### Adjusting the pressure to set the mean nearest-neighbour distance of CoPd (R-3m)

To determine at which pressure the mean nearest-neighbour distance of CoPd (R-3m) comes to 2.572 Å (within 0.002 Å), we performed a series of PBEsol calculations with VASP 6.6.1. Runs can be carried out only at 0, 3, 6, 9 and 12 GPa, with no intermediate settings.

A first calculation at 0 GPa gives a value of 2.605 Å. With the current value too high, the choice of the next setting follows from the fact that pressure usually brings the atoms closer together. Accordingly, 6 GPa is calculated next and yields 2.582 Å. From a straight line through the last two points, the target should lie at roughly 8.6 GPa. The run at 9 GPa, the nearest setting available, yields 2.572 Å. Since this is within the tolerance, the search is complete after three runs.